Calculations with r2SCAN in GPAW 26.7.0 were used to find the biaxial strain in its plane at which HfNbS4 (single layer) has a density of states near the Fermi level of 0.339 states/eV per atom, within 0.006 states/eV per atom. The calculations were done on structures that had previously been relaxed with PBEsol. No runs can be made at settings other than -2, -1, 0, +1 and +2 %.

At 0 %, the first run gave 0.368 states/eV per atom.

Too high a value was obtained, and one run does not show which way to go. A second run at -2 % gave 0.320 states/eV per atom.

By a linear estimate through the last two runs, about -1.2 % would be needed. At -1 %, the nearest setting available, 0.342 states/eV per atom was obtained.

The target of 0.339 states/eV per atom is met within the tolerance, so no further runs were needed.

The table below gives every run mentioned above, in the sequence in which it was carried out.

```
strain (%)	DOS within 0.2 eV of the Fermi level (states/eV per atom)
0	0.368
-2	0.320
-1	0.342
```